# Finding the isotropic strain at which BaZrO3 (cubic perovskite) reaches the wanted pressure

The task was to find, by calculation with PBEsol in the unnamed plane-wave code, the isotropic strain at which BaZrO3 (cubic perovskite) has a pressure of 13.60 GPa within 0.80 GPa. I should say that runs are possible at -3, -2.4, -1.8, -1.2 and -0.6 % and at nothing in between.

The first run, at -3 %, gave 18.22 GPa.

Up to now the value is too high. It is known that compressing the lattice raises the pressure. Following that, the search moves on to -2.4 %, where the result is 13.95 GPa. This result is close enough to 13.60 GPa, so no further runs are needed. The search took two runs in total.